For BN (P-6m2), we searched for the biaxial strain in the (0001) plane that brings the minimum direct gap to 4.327 eV, allowing a deviation of 0.009 eV, using LDA as implemented in FLEUR. Structural relaxation was carried out separately, with rev-vdW-DF2, ahead of these calculations. Runs are available at -2.4, -1.6, -0.8 and 0 % and at no other settings.

The first run, at 0 %, gives 4.264 eV. Because the first run was already at a limit of the range and came out too low, the remaining choices all fall on one side. −1.6 % was next in line and produced 4.391 eV. The linear estimate based on the last two runs is about −0.79 %. Running at −0.8 %, the nearest setting on offer, gives 4.327 eV. The result falls within the tolerance, so this setting is the one we keep.

For reference, every run discussed so far is collected below in the order it was made.

```
strain (%)  minimum direct gap (eV)
0                             4.264
−1.6                          4.391
−0.8                          4.327
```